# Reaching a set minimum direct gap in ZrO2 (P4_2/nmc) by adjusting the biaxial strain in the (001) plane

This section searches for the biaxial strain in the (001) plane at which ZrO2 (P4_2/nmc) has a minimum direct gap of 5.91 eV, within 0.02 eV. The runs use HSE06 in VASP. All structures were first relaxed with PBE, and these relaxed structures were used here. At present, the runs are limited to -3.6, -2.4, -1.2 and 0 %.

First, at 0 %: 5.81 eV. With the first run at an extreme setting and a result below the target, there is no room to go further out. The search continues with −2.4 % and obtains 6.01 eV. The last two runs, joined by a straight line, point to about −1.2 %. The nearest setting available is −1.2 %, and it gives 5.91 eV. That result is close enough to 5.91 eV, and the search stops after three runs.

All runs from the description above are collected here in the order of execution.

```
strain (%)  minimum direct gap (eV)
0                              5.81
−2.4                           6.01
−1.2                           5.91
```